For Rb2SnBr6 (Fm-3m), I determine with PBEsol calculations in VASP the pressure at which the mean nearest-neighbour distance comes to 2.7943 Å within 0.0040 Å. For this question I was limited to 0, 1, 2, 3 and 4 GPa.

The initial run at 2 GPa gives a value of 2.8244 Å.

At this point my result was too high. It is known that pressure usually brings the atoms closer together, so the next setting I chose was 4 GPa, and it yielded 2.7925 Å. This matches the target of 2.7943 Å within the tolerance, so I stopped the search after two runs.